Question: which of the 10 crystals of space group I-42m reaches a band gap of 4.3 eV, within 0.2 eV? It is answered by calculating one candidate at a time with r2SCAN+SOC in the unnamed code. Each candidate's mean atomic mass is listed here:

| candidate | mean atomic mass (u) |
|---|---|
| Cu2HgPbTe4 | 130.66 |
| VAg3O4 | 54.82 |
| ZrHf3O8 | 62.89 |
| CdAg2GeTe4 | 113.90 |
| K3VO4 | 29.03 |
| HfZnCu2Se4 | 85.86 |
| Mg2GaAgTe4 | 92.08 |
| Hf3SnO8 | 65.18 |
| Hf3TiO8 | 59.28 |
| Cu2HgGeS4 | 66.07 |

Earlier results for crystals of space group I-42m show that those with a higher mean atomic mass mostly have a smaller band gap. This guides the choice of the next candidate.

1. Starting with VAg3O4, the result is 0.8 eV.
2. The result lies below the target, so K3VO4, whose mean atomic mass is lower at 29.03 u, is tried. It gives 4.2 eV.

Since this result meets the target within the tolerance, this crystal is the answer.